### Search over biaxial strain in the (110) plane for a given band gap of SiO2 (I-42d)

This search varies the biaxial strain in the (110) plane for SiO2 (I-42d). The target band gap is 7.284 eV, within 0.020 eV. Each run is a calculation with HSE06 in VASP. The available settings are 0, +1.5, +3 and +4.5 %. No other setting can be run.

First run at +4.5 %. Result: 7.125 eV. Run 1 was at an end of the available range. The value was too low. The search continues on the one remaining side. Setting +1.5 % gives 7.447 eV. The last two runs define a straight line. It meets the target near +3.0 %. The closest setting is +3 %, which gives 7.295 eV. This matches 7.284 eV within the tolerance. The search stops after three runs.